Screening crystals of space group R3m by minimum direct gap

Here the search runs over crystals, not settings: 13 crystals of space group R3m, each calculated in turn with SCAN in VASP 6.6.1, until one has a minimum direct gap of 1.632 eV within 0.100 eV. All structures had first been relaxed with a separate method, PBEsol. Each candidate's mean atomic mass is already available:

```
candidate	mean atomic mass (u)
AlIn3P4	62
YAgTeS	89
AlIn3N4	53
Cd4Te3Se	114
Mg2Zn3O5	32
NaNbO3	33
NaSbTeSe	88
ZrTiPb2O6	65
GaAlSb2	85
Mg2SeS	40
Zn4CdS5	53
Si6SnC7	27
AlGa3AsP3	50
```

Earlier results show a rule for crystals of space group R3m: if the mean atomic mass is higher, the minimum direct gap is mostly smaller. The choice follows this rule.

The calculation for GaAlSb2, the first candidate, gives 0.385 eV. Since the value is too low, the next candidate has a lower mean atomic mass: AlIn3N4 with 53 u, giving 0.394 eV. The result is below the target, so we move to a lower mean atomic mass. The crystal Si6SnC7, at 27 u, gives 2.505 eV. Draw a straight line through the last two results: it reaches the target at a mean atomic mass of about 38 u. Among those left, Mg2SeS with 40 u is nearest. Its result is 3.376 eV. The result for Mg2SeS moved away from the target, against the rule of thumb, so mean atomic mass is not all that counts. We continue the search. Since the value is too high, the next candidate has a higher mean atomic mass: AlGa3AsP3 with 50 u, giving 1.634 eV. That meets the target: AlGa3AsP3 gives 1.634 eV. The search took five runs.